Goal: find the strain along [001] under uniaxial stress at which the volume per atom of TiVO4 (I-4m2) is 11.636 Å³, give or take 0.005 Å³. The calculations are done with CHGNet 0.3.0 in the chgnet package. The available settings are -1, -0.5, 0, +0.5 and +1 %, and no others can be run.

Starting at 0 %, we get 11.650 Å³. We know that stretching a crystal usually gives it more volume. With the current value too high, that points toward -1 %, which comes out at 11.603 Å³.

Drawing a straight line through the last two results puts the target near -0.30 %. We run the closest setting, -0.5 %, and get 11.626 Å³. The search ends without a match. The target of 11.636 Å³ lies between the results for -0.5 % and 0 %, which are neighbouring settings, but neither result is within the tolerance. The closest is -0.5 % with 11.626 Å³. A straight line between the two results would reach the target at about -0.29 %.